Screening crystals that contain cadmium for a given band gap

Which of 15 crystals that contain cadmium has a band gap of 0.83 eV, within 0.10 eV? The band gap is calculated for one candidate at a time, with r2SCAN in VASP. Before the calculations, all structures were relaxed with PBEsol. The mean atomic mass is already available for each candidate. It is shown in the table.

| candidate | mean atomic mass (u) |
|---|---|
| CdAgPO4 (Cmcm) | 45 |
| Zn4CdTe2Se3 (R3m) | 87 |
| ZnCdSe2 (R-3m) | 84 |
| CdHgSeS (R3m) | 106 |
| In2Cd4AgIr (R3m) | 122 |
| Cd2Au3 (P-3m1) | 163 |
| CaY4CdSe8 (F-43m) | 81 |
| CdSnSe2 (P4/mmm) | 97 |
| CdTiO3 (Imma) | 42 |
| Cd5TeSe2S2 (Imm2) | 91 |
| Cd2Ag2AsPO8 (Amm2) | 48 |
| ZnCdSeS (P3m1) | 72 |
| SrCdO2 (P4/mmm) | 58 |
| Cd6Te3Se2S (Pm) | 104 |
| Mg5Cd3S8 (P222) | 45 |

In crystals that contain cadmium, the mean atomic mass and the band gap mostly move in opposite directions, as earlier results show. Those with a higher mean atomic mass thus tend to have a smaller band gap. This guided the search.

The search starts with In2Cd4AgIr. The result is 0.00 eV.

The result is too low. The next crystal, Cd5TeSe2S2, has a lower mean atomic mass of 91 u. It yields 0.81 eV.

This crystal is the one sought. The search needed two runs in total.